**Which of the crystals of space group Fd-3m has the wanted maximum zone-centre phonon frequency without LO shift**

The task is to find which of 17 crystals of space group Fd-3m has a maximum zone-centre phonon frequency without LO shift of 680 cm⁻¹, to within 20 cm⁻¹. We work through the candidates one by one. The calculations use MACE-MPA-0 in MACE.

The following table gives the volume per atom of every candidate, taken from earlier calculations.

| candidate | volume per atom (Å³) |
|---|---|
| Ga2Ge2O7 | 9.9 |
| RbTe2O6 | 16.3 |
| In3O4 | 14.9 |
| LiAl | 15.9 |
| Sn3N4 | 13.3 |
| AuO2 | 16.3 |
| Ta2Zn2O7 | 12.5 |
| AlCu | 13.7 |
| Sc2Ti2O7 | 10.9 |
| Lu2Zr2O7 | 13.0 |
| Ta2Hg2O7 | 13.6 |
| ZrS2 | 24.3 |
| LiIn | 20.3 |
| La2Ti2O7 | 13.1 |
| LiGa | 15.2 |
| PbS2 | 26.7 |
| NaIn | 25.9 |

Among crystals of space group Fd-3m, a larger volume per atom mostly goes with a lower maximum zone-centre phonon frequency without LO shift. This is known from earlier results. It guided my choice.

The search begins with AlCu. Its maximum zone-centre phonon frequency without LO shift is 319 cm⁻¹.

Since the result is too low, we look for a smaller volume per atom. Ga2Ge2O7 has 9.9 Å³. Its result is 814 cm⁻¹.

From the last two results, a straight line suggests a volume per atom near 10.9 Å³. We take Sc2Ti2O7, whose volume per atom is 10.9 Å³. The result is 795 cm⁻¹.

Since the result is too high, we look for a larger volume per atom. Sn3N4 has 13.3 Å³. Its result is 646 cm⁻¹.

The last two results give a linear estimate of about 12.8 Å³ for the volume per atom. Among those left, Lu2Zr2O7 is nearest, at 13.0 Å³. It gives 762 cm⁻¹.

The value is too high, so the next crystal needs a larger volume per atom. We try La2Ti2O7 (13.1 Å³) and get 680 cm⁻¹.

It meets the target within the tolerance. The search needed six runs to find this crystal.